This search looks for the share of Ga replaced by Al at which MgGa4CdO8 (F-43m) has a density of 5.1 g/cm³, within 0.1 g/cm³. Each run uses MACE-MPA-0+D3(BJ) in MACE. Runs are available only at 0, 25, 50, 75 and 100 %.

Starting at 25 %, the calculation gives 5.5 g/cm³. This is too high. One run does not show which way to go, so a second run is made at 75 %. It gives 4.8 g/cm³.

From a straight line through the last two runs, the target lies at about 54 %. At 50 %, the nearest setting, the result is 5.1 g/cm³. This is within the tolerance of the target, so the search stops.